### Finding the biaxial strain in the (001) plane that gives Mo2C (Pbcn) a chosen density

The question is at which biaxial strain in the (001) plane the density of Mo2C (Pbcn) reaches 9.00 g/cm³, within 0.02 g/cm³. We answer it with PBEsol calculations in SIESTA 5.4.2. Keep in mind that calculations are possible at 0, +1, +2 and +3 % and at no other settings.

We begin with 0 %, which yields 9.21 g/cm³. Known from physics: stretching a crystal usually lowers its density. With the current value too high, the search moves to +1 % and obtains 9.10 g/cm³. A straight line through the two latest points gives about +1.9 %. We run the nearest available setting, +2 %, and get 9.00 g/cm³. That meets the target of 9.00 g/cm³: at +2 % the result is 9.00 g/cm³. The search took three runs.